# Matching a required volume per atom among crystals with the spinel structure

Goal: a volume per atom of 9.5 Å³, within 0.5 Å³, among 14 crystals with the spinel structure. Candidates are run singly with PET-OMAD-S in UPET.

The table gives the known mean atomic mass of every candidate.

```json
[
  {"candidate": "MgIn2S4", "mean atomic mass (u)": 54.60},
  {"candidate": "Lu2ZnS4", "mean atomic mass (u)": 77.65},
  {"candidate": "MgSc2S4", "mean atomic mass (u)": 34.64},
  {"candidate": "Mg2SiO4", "mean atomic mass (u)": 20.10},
  {"candidate": "MgGa2O4", "mean atomic mass (u)": 32.54},
  {"candidate": "Mg2TiO4", "mean atomic mass (u)": 22.92},
  {"candidate": "ZnAl2Se4", "mean atomic mass (u)": 62.18},
  {"candidate": "Au2MoO4", "mean atomic mass (u)": 79.13},
  {"candidate": "CuRh2Se4", "mean atomic mass (u)": 83.61},
  {"candidate": "ZnAl2S4", "mean atomic mass (u)": 35.37},
  {"candidate": "Al2CdS4", "mean atomic mass (u)": 42.09},
  {"candidate": "CaCo2O4", "mean atomic mass (u)": 31.71},
  {"candidate": "Y2CdS4", "mean atomic mass (u)": 59.78},
  {"candidate": "Na2WO4", "mean atomic mass (u)": 41.97}
]
```

The choice is guided by earlier results for crystals with the spinel structure: where the mean atomic mass is higher, the volume per atom is mostly larger as well. First run: Al2CdS4, giving 19.2 Å³. To bring the value down, Mg2SiO4 (mean atomic mass 20.10 u, so lower) is tried: 9.4 Å³. The target is met within the tolerance, and this crystal ends the search.